# Target volume per atom of Sn (diamond) and the corresponding biaxial strain in the (001) plane

The task is to find the biaxial strain in the (001) plane at which the volume per atom of Sn (diamond) reaches 33.758 Å³, to within 0.050 Å³. Calculations with PBEsol in Quantum ESPRESSO are used to answer it. Calculations can only be run at the following settings: -3, -2, -1 and 0 %.

The initial run was made at 0 % and gave 34.809 Å³. Because stretching a crystal usually gives it more volume, a value that is too high points towards -2 %. That setting is run next and yields 34.072 Å³. On a linear estimate the target lies at roughly -2.9 %, so the next run was at -3 %. It gives 33.741 Å³. The result is within tolerance of the target of 33.758 Å³, and the search closes here.

A complete record of the runs, in order of execution, is given in the table below.

```
strain (%),volume per atom (Å³)
0,34.809
-2,34.072
-3,33.741
```